## Pressure required for a target band gap in KLaSn2O6 (P4/mmm)

Search over pressure for KLaSn2O6 (P4/mmm). Goal: band gap 1.217 eV ± 0.040 eV. Each run uses PBE in VASP 6.6.1. The available settings are limited to 0, 2.5, 5, 7.5 and 10 GPa.

At 0 GPa the result is 1.135 eV. The first run used the setting at one end of the range, and its value came out too low. That leaves only the settings on one side, so 5 GPa is tried next. It gives 1.510 eV. Target between 0 GPa and 5 GPa. Intermediate run at 2.5 GPa: 1.327 eV. The search stops with no accepted setting. The results for 0 GPa and 2.5 GPa, which are neighbouring settings, enclose the target of 1.217 eV, but both miss the tolerance. 0 GPa gives the nearest value, 1.135 eV. A linear estimate places the target near 1.1 GPa.